Goal: find among 14 crystals of three elements a crystal whose transverse speed of sound is 2.030 km/s, within 0.080 km/s. Each candidate was calculated separately with PET-OMAD-S in UPET.

Each candidate's mean nearest-neighbour distance had been calculated earlier. These values are given below.

<table>
<tr><th>candidate</th><th>mean nearest-neighbour distance (Å)</th></tr>
<tr><td>CsK3Br4 (Pm-3m)</td><td>3.3861</td></tr>
<tr><td>Al2InN3 (I-4m2)</td><td>1.9478</td></tr>
<tr><td>Al4RhIr3 (Im-3m)</td><td>2.5848</td></tr>
<tr><td>Hg5Te2Se3 (R3m)</td><td>2.6840</td></tr>
<tr><td>SrAgGe3 (I4mm)</td><td>2.7408</td></tr>
<tr><td>AlCuTe2 (I-42d)</td><td>2.5780</td></tr>
<tr><td>TiV2N (P4/nmm)</td><td>2.1117</td></tr>
<tr><td>AlIn2P3 (Imm2)</td><td>2.4249</td></tr>
<tr><td>Ca2InSb (Amm2)</td><td>3.0917</td></tr>
<tr><td>Ga3Sb2As (P3m1)</td><td>2.5477</td></tr>
<tr><td>InCuAg2 (P-6m2)</td><td>2.7361</td></tr>
<tr><td>La3AlN (Pm-3m)</td><td>2.7429</td></tr>
<tr><td>Ga7Sb4As3 (Cm)</td><td>2.5192</td></tr>
<tr><td>Zn2SeO (P-4m2)</td><td>2.1288</td></tr>
</table>

We used a trend from earlier results for crystals of three elements: those with a larger mean nearest-neighbour distance mostly have a lower transverse speed of sound.

We started with La3AlN, which gave 2.275 km/s. This was too high, so a crystal with a larger mean nearest-neighbour distance came next: Ca2InSb, whose mean nearest-neighbour distance is 3.0917 Å. It gave 2.059 km/s. The result was within the tolerance, and the search ended with this crystal.